What pressure gives GaIn5Sb6 (C2/m) the lattice parameter c we are after

At what pressure does the lattice parameter c of GaIn5Sb6 (C2/m) reach 8.577 Å, to within 0.004 Å? Calculations with r2SCAN in VASP 6.6.1 answer the question. The choice is limited, as the calculations can be carried out only at 0, 0.5, 1 and 2 GPa.

A first calculation at 2 GPa comes out at 8.533 Å. Because pressure usually shortens the lattice parameters, a value that is too low points towards 1 GPa. Running that setting yields 8.577 Å. This falls within the tolerance of the target, and the search ends after two runs.